## A target elastic constant C12 among crystals that contain hafnium

We searched 11 crystals that contain hafnium for an elastic constant C12 of 190.4 GPa (tolerance 3.0 GPa), calculating one candidate after another with PET-OMat-S in UPET 0.3.1. For each candidate, the mean nearest-neighbour distance from earlier calculations is as follows:

| candidate | mean nearest-neighbour distance (Å) |
|---|---|
| ZrHfMo4N6 (P3m1) | 2.199 |
| HfTaSi2 (P4/mmm) | 2.616 |
| Zr2HfZn (Heusler) | 2.984 |
| Hf3Ti3N4 (R32) | 2.158 |
| Hf2TiVN4 (I4/mmm) | 2.185 |
| HfPdBi (I4mm) | 2.911 |
| Zr5HfN6 (P-6m2) | 2.292 |
| HfO2 (rutile) | 2.095 |
| HfNiSi2 (P4/mmm) | 2.708 |
| HfNbC2 (P4/mmm) | 2.282 |
| HfTiSi (half-Heusler) | 2.722 |

The choice is guided by earlier results for crystals that contain hafnium: in these, a larger mean nearest-neighbour distance usually comes with a lower elastic constant C12. For HfTiSi, the first candidate, the elastic constant C12 is 92.8 GPa. The value is too low, so the next candidate, HfO2, has a smaller mean nearest-neighbour distance (2.095 Å). It yields 188.6 GPa. This crystal matches the target of 190.4 GPa, and the search stops.